Lattice parameter a of HfTiSi4 (Amm2) as a function of share of Si replaced by Ga

We look for the share of Si replaced by Ga that brings the lattice parameter a of HfTiSi4 (Amm2) to 3.601 Å. A deviation of 0.001 Å is allowed. The method is PBEsol, in VASP. We can run the calculation at 0, 5, 12.5 and 25 % only.

We begin at 12.5 % and get 3.606 Å.
Too high. One point cannot show the direction. We try 25 % and get 3.626 Å.
The last step made things worse. So the next setting is 5 %, on the opposite side. There we get 3.601 Å.
That is close enough. The search took three runs.